Using PET-OMAD-S in UPET 0.3.1, we searched for the biaxial strain in the (0001) plane at which the density of Al4Ga2Sb4AsP (P3m1) equalled 4.588 g/cm³ within 0.008 g/cm³. Runs could be carried out only at -2.4, -1.6, -0.8 and 0 %, so the search was restricted to these settings.

Starting at −0.8 %, we found 4.479 g/cm³. The result so far was too low. Since stretching a crystal usually lowers its density, the next run used −2.4 %, which gave 4.583 g/cm³. The result was close enough to 4.588 g/cm³, within the tolerance, and the search stopped here.